We seek the pressure at which the lattice parameter a of Hf2Nb2VC5 (R3m) equals 3.1735 Å to within 0.0009 Å. The calculations use PET-MAD-S 1.6 as implemented in UPET 0.3.1. Runs are limited to 0, 1.5, 3 and 4.5 GPa, and no intermediate settings are available.

We begin at 0 GPa, which gives 3.1805 Å. So far the value is too high. It is known that pressure usually shortens the lattice parameters. The search therefore moves to 1.5 GPa, which gives 3.1741 Å. With this, the target of 3.1735 Å is met within the tolerance, and the search stops here.